PBE0@PBE calculations in GPAW, one candidate at a time, are used to find which of 12 films with (010) faces reaches an ionisation energy of 7.35 eV within 0.09 eV. Structures were relaxed beforehand with PBEsol.

Earlier calculations give the band gap of each candidate:

| candidate | crystal structure | film | band gap (eV) |
|---|---|---|---|
| Zn3CdO4(010) | Cm | 6.6 Å | 3.437 |
| Ca2ZrSnS6(010) | P2_1/c | 10.5 Å | 2.524 |
| Al4AsP3(010) | Cm | 9.8 Å | 2.237 |
| YIn2N3(010) | Immm | 9.6 Å | 1.964 |
| Sr2ZnWO6(010) | P2_1/c | 8.4 Å | 4.889 |
| ZnCd3HgTe5(010) | Cm | 4.5 Å | 3.279 |
| GaAlN2(010) | Pmc2_1 | 5.4 Å | 4.283 |
| Zn4SeS3(010) | Cm | 3.8 Å | 4.909 |
| Al2In2As3P(010) | Cm | 8.2 Å | 2.465 |
| Mg2ZnHg2Te5(010) | Cm | 4.5 Å | 3.380 |
| Li4TaAlO6(010) | Amm2 | 15.5 Å | 5.881 |
| HfO2(010) | P2_1/c | 10.3 Å | 4.010 |

Earlier results show that films with (010) faces with a larger band gap mostly have a higher ionisation energy. The selection follows this trend.

For Ca2ZrSnS6(010), the first candidate, the ionisation energy is 7.05 eV. The value is too low. ZnCd3HgTe5(010), with a larger band gap (3.279 eV), gives 6.09 eV. ZnCd3HgTe5(010) departs from the expected trend, moving away from the target. Factors beyond the band gap matter, and the search continues. Since the value lies below the target, we turn to Zn4SeS3(010), whose band gap is larger at 4.909 eV. It gives 7.40 eV. The search stops here: this is the crystal sought.